We ask at which biaxial strain in the (001) plane the mean nearest-neighbour distance of HfSiC2 (P-4m2) reaches 2.009 Å, within 0.001 Å, and answer this with calculations using r2SCAN in VASP. Only the settings -0.75, 0, +0.75 and +1.5 % enter the calculations, so the answer must come from among them.

We begin at 0 % and obtain 1.996 Å.

The value so far is too low. Since stretching a crystal usually moves its atoms apart, the search moves to +0.75 %, which gives 2.002 Å.

The two most recent runs define a straight line that meets the target at about +1.63 %. The run at +1.5 %, the nearest available setting, gives 2.009 Å.

With this result inside the tolerance, the search concludes.

The following table collects each run in turn, from first to last.

| strain (%) | mean nearest-neighbour distance (Å) |
|---|---|
| 0 | 1.996 |
| 0.75 | 2.002 |
| 1.5 | 2.009 |